**Matching a set elastic constant C11 among crystals of space group P4/mmm**

Using r2SCAN in VASP, candidates from 12 crystals of space group P4/mmm are calculated in turn to find an elastic constant C11 of 412.86 GPa, within 20.00 GPa. From earlier calculations, volume per atom for each candidate is as follows.

| candidate | volume per atom (Å³) |
|---|---|
| HgCdSe2 | 23.4 |
| Ba6SiGeO2 | 30.9 |
| BaTaNO2 | 13.8 |
| Y2PN | 19.0 |
| BaPbO2 | 19.6 |
| NiSi | 10.9 |
| HfTiC2 | 11.4 |
| PdPt | 15.1 |
| ZrAlC2 | 11.7 |
| HfCrN2 | 10.6 |
| TaPbNO2 | 13.4 |
| TiGa | 15.5 |

For crystals of space group P4/mmm, earlier calculations found a lower elastic constant C11 mostly where the volume per atom is larger. The next candidate is picked on that basis.

The search begins with HfCrN2, whose elastic constant C11 is 489.08 GPa.

That is too high, so the next candidate should have a larger volume per atom: BaTaNO2, with 13.8 Å³, which gives 380.38 GPa.

Linear estimate from the last two results: a volume per atom of about 12.8 Å³. Next is TaPbNO2 (13.4 Å³), the closest left, with 416.01 GPa.

That matches the target of 412.86 GPa within the tolerance. Search done after three runs.